### Worked example: finding the biaxial strain in the (0001) plane at which Ga3Pt2 (P-3m1) reaches a chosen volume per atom

We want the biaxial strain in the (0001) plane that brings the volume per atom of Ga3Pt2 (P-3m1) to 16.38 Å³, with a tolerance of 0.02 Å³. To find it, we run calculations with PBEsol in VASP at several settings. For this exercise, a calculation can be done at -0.75, 0, +0.75 and +1.5 %, but not in between or beyond these values.

At 0 %, the first calculation gives 16.27 Å³. With the result too low, we use a piece of physics: stretching a crystal usually gives it more volume. That puts the next setting at +0.75 %, and the calculation gives 16.39 Å³. So +0.75 % is our answer, with 16.39 Å³. We reached it in two runs.